**Screening of crystals of two elements for a target elastic constant C11**

We searched 14 crystals of two elements for a crystal whose elastic constant C11 equals 213.0 GPa to within 20.0 GPa, calculating one candidate at a time with r2SCAN in GPAW 26.7.0. Values of the mean nearest-neighbour distance from earlier calculations are given for all candidates in the table that follows.

| candidate | structure | mean nearest-neighbour distance (Å) |
|---|---|---|
| InC | rock salt | 2.39 |
| NaPt2 | cubic Laves | 2.81 |
| Al2Ru | I4/mmm | 2.59 |
| GeC | rock salt | 2.17 |
| Au2Se | Pn-3m | 2.41 |
| Cs3Bi | Fm-3m | 4.06 |
| ScCd | CsCl type | 3.05 |
| WP | I4_1md | 2.46 |
| MgS | rock salt | 2.60 |
| NbP2 | I4/mmm | 2.67 |
| HfAl2 | cubic Laves | 2.78 |
| MoB3 | R-3m | 1.87 |
| ZrAl | P4/mmm | 2.99 |
| LiCd | Fd-3m | 2.89 |

The choice was guided by earlier results for crystals of two elements, in which a larger mean nearest-neighbour distance mostly went with a lower elastic constant C11. A first calculation for ScCd yielded an elastic constant C11 of 95.7 GPa. The value was below the target. A crystal with a smaller mean nearest-neighbour distance, NbP2 at 2.67 Å, was calculated next and yielded 320.3 GPa. As the last result was too high, the search moved to a larger mean nearest-neighbour distance and took ZrAl (2.99 Å), giving 170.8 GPa. According to a linear estimate, the target corresponded to a mean nearest-neighbour distance of about 2.90 Å. The next candidate was LiCd (2.89 Å), which gave 49.1 GPa. Contrary to the expected trend, LiCd gave a value further from the target, which showed that the mean nearest-neighbour distance was not the sole factor. The search was continued. The next candidate, HfAl2, was chosen for its smaller mean nearest-neighbour distance of 2.78 Å, because the previous value was too low. It gave 282.0 GPa. Since the value exceeded the target, the next candidate had a larger mean nearest-neighbour distance. This was NaPt2 (2.81 Å), which gave 202.5 GPa. With this result, the crystal that was looked for had been found.